The task was to find which of 12 crystals of three elements had a maximum zone-centre phonon frequency without LO shift of 1103.2 cm⁻¹, within 20.0 cm⁻¹. The maximum zone-centre phonon frequency without LO shift was calculated with SevenNet-0 in SevenNet 0.13.0 for one candidate at a time.

Earlier calculations had given the mean nearest-neighbour distance for each candidate, as shown in the following table.

| candidate | mean nearest-neighbour distance (Å) |
|---|---|
| AlCuF4 (R-3m) | 1.9876 |
| SrCd2Sb2 (P-3m1) | 3.0245 |
| NiPtGe (P4/nmm) | 2.3956 |
| InAu2Sb (P-6m2) | 2.8880 |
| Na5LiF6 (P-3m1) | 2.2875 |
| CuAg2Sn (Pm) | 2.8085 |
| BePdF6 (R-3) | 1.7762 |
| Al2PN (P3m1) | 2.0107 |
| Al8CoCu3 (C2) | 2.4745 |
| ScGaO3 (R32) | 2.0166 |
| AgHF2 (R-3m) | 1.4844 |
| Al5CuAg (P-6m2) | 2.7075 |

Earlier results showed a trend for crystals of three elements: those with a larger mean nearest-neighbour distance mostly had a lower maximum zone-centre phonon frequency without LO shift. This guided which candidate was tried. The search began with AlCuF4. Its maximum zone-centre phonon frequency without LO shift came out as 638.2 cm⁻¹. The value was too low. The next candidate therefore had a smaller mean nearest-neighbour distance: AgHF2, with 1.4844 Å, which gave 1110.7 cm⁻¹. Since this was close enough to 1103.2 cm⁻¹, this crystal was the one looked for and the search ended after two runs.